Calculations with GFN1-xTB in tblite locate the share of Ge replaced by Si that brings the lattice parameter c of Ge4Sn (C2/m) to 10.2052 Å, within 0.0100 Å. The runs are restricted to 0, 12.5, 50, 87.5 and 100 %.

A first calculation at 12.5 % yields 10.1745 Å. The value is too low, and one run does not show which way to go, so 87.5 % is tried next: 9.9750 Å. By a straight line through the two latest runs, the target lies at about 1 %, so 0 % is next, giving 10.2022 Å. As this lies within the tolerance, no further runs are needed. The search took three runs.